The question is at what biaxial strain in the (110) plane the density of V2CN (P4/mmm) reaches 6.52 g/cm³, to within 0.01 g/cm³. It is answered by calculations with LDA in SIESTA 5.4.2. Only -2.4, -1.6, -0.8 and 0 % are on offer as run settings.

At 0 % the calculation returns 6.27 g/cm³. Current result too low. Physically, stretching a crystal usually lowers its density. That points towards −1.6 %, which returns 6.43 g/cm³.

Drawing a straight line through the last two points puts the target near −2.50 %. We run the nearest available setting, −2.4 %, and get 6.51 g/cm³. With 6.51 g/cm³ at −2.4 %, the target of 6.52 g/cm³ is met, and the search ends after three runs.